At which biaxial strain in its plane does the ionisation energy of ZrS2 (single layer) reach 6.31 eV, within 0.01 eV? This is answered with PBE calculations in VASP. Only the following settings can be run: -2, -1, 0, +1 and +2 %.

We start at 0 % and obtain 6.45 eV. The result lies above the target. To find the direction, a second point is calculated at +1 %. It gives 6.52 eV.

The linear estimate from the last two runs is about -2.0 %. The nearest setting that can be used is -2 %. It gives 6.31 eV. With this, the target 6.31 eV is met within the tolerance. The search is complete.